Locating a target transverse speed of sound within crystals that contain tungsten

Among 11 crystals that contain tungsten, one with a transverse speed of sound of 1.6 km/s, within 0.1 km/s, is sought. The transverse speed of sound is calculated for one candidate at a time at the PBEsol level with VASP. The table below lists the previously known mean atomic mass of each candidate.

| candidate | structure | mean atomic mass (u) |
|---|---|---|
| Co3W | Cu3Au type | 90.2 |
| TaW2 | Fmmm | 182.9 |
| TaWN | P3m1 | 126.3 |
| TaW | CsCl type | 182.4 |
| WPb2 | P6_222 | 199.4 |
| NbWSi2 | Immm | 83.2 |
| WMoSiGe | P3m1 | 95.1 |
| W2S5O | I4/mmm | 68.0 |
| RuWO4 | P-42_1m | 58.2 |
| TiW2CN2 | P-6m2 | 75.9 |
| AgIr2W | P4/mmm | 169.0 |

Candidates are selected on the basis that, for crystals that contain tungsten, earlier results mostly link a higher mean atomic mass with a lower transverse speed of sound.

The search begins with NbWSi2, for which a transverse speed of sound of 2.9 km/s is calculated.

The result lies above the target, and the next candidate is therefore AgIr2W, whose mean atomic mass is higher at 169.0 u. A value of 2.4 km/s is obtained.

Since this result is too high, a crystal with a higher mean atomic mass is selected next: WPb2, with 199.4 u, which gives 1.6 km/s.

The target of 1.6 km/s is thus met by this crystal, and no further candidates were examined.